## Finding the strain along [001] under uniaxial stress that gives BP (zinc blende) a target minimum direct gap

For BP (zinc blende), the strain along [001] under uniaxial stress giving a minimum direct gap of 3.32 eV within 0.01 eV is sought through PBEsol calculations in VASP. We considered exclusively the values 0, +0.8, +1.6 and +2.4 %.

Starting from 0 %, the result is 3.37 eV. Here the first setting, taken from one end of the range, gave too high a result. Consequently, the search moves to +1.6 %, which gives 3.26 eV. From a straight line through the two latest results, the target lies near +0.73 %. We use +0.8 %, the closest setting, and obtain 3.32 eV. Agreement with the target of 3.32 eV is within the tolerance, which concludes the search after three runs.